**Finding the biaxial strain in the (0001) plane that gives CrFe3O6 (R3) a chosen maximum atomic spin moment**

We want the biaxial strain in the (0001) plane that brings the maximum atomic spin moment of CrFe3O6 (R3) to 3.68 μB, to within 0.01 μB. Calculations with PBEsol in VASP 6.6.1 are used to find it. The relaxation of the structures was carried out with PBE, before the calculations reported here. Calculations are available only at the following settings: -2, -1, 0, +1 and +2 %.

Our first setting is 0 %. The result is 3.63 μB. The result lies below the target. A second run at +1 % is needed to find the direction, and it gives 3.65 μB. A straight line through the last two runs reaches the target at about +2.5 %. The nearest setting available is +2 %, which gives 3.68 μB. This meets the target within the tolerance, and the search is complete after three runs.

For reference, all of the runs are collected here in the order they were carried out.

| strain (%) | max. spin moment of an atom (μB) |
|---|---|
| 0 | 3.63 |
| 1 | 3.65 |
| 2 | 3.68 |